### Tuning the effective electron mass of ZrTi2GeO8 (Cm) by pressure

At what pressure does ZrTi2GeO8 (Cm) have an effective electron mass of 1.499 mₑ, to within 0.007 mₑ? I find out with calculations in GPAW, using GLLB-SC. Before these calculations I relaxed the crystal structures with a different method, r2SCAN. For this question I am restricted to runs at 0, 2.5, 5 and 10 GPa.

The first run, at 0 GPa, gives 1.539 mₑ.

The first run used a setting at one end of the available range, and its result was too high. Only the settings on one side of it are left, so I run 5 GPa next. It gives 1.475 mₑ.

The linear estimate through the last two points is 3.1 GPa. Taking the nearest available setting, 2.5 GPa, I obtain 1.500 mₑ.

This is within the tolerance, so I stop here.